Task: find the biaxial strain in the (100) plane at which HfGeSn2O8 (Pmmm) has a density of 7.476 g/cm³ ± 0.020 g/cm³, using PBEsol in ABINIT 10.8.3. You can run the calculation at -1.6, -0.8, 0, +0.8 and +1.6 %, but at no other setting.

The run at 0 % comes first and returns 7.329 g/cm³. The value so far is too low. Since stretching a crystal usually lowers its density, the next setting is -0.8 %, which gives 7.406 g/cm³. The linear estimate from the last two runs is about -1.53 %, so the next run is at -1.6 %, the closest available setting: 7.483 g/cm³. That meets the target 7.476 g/cm³ within the tolerance. Search complete after three runs.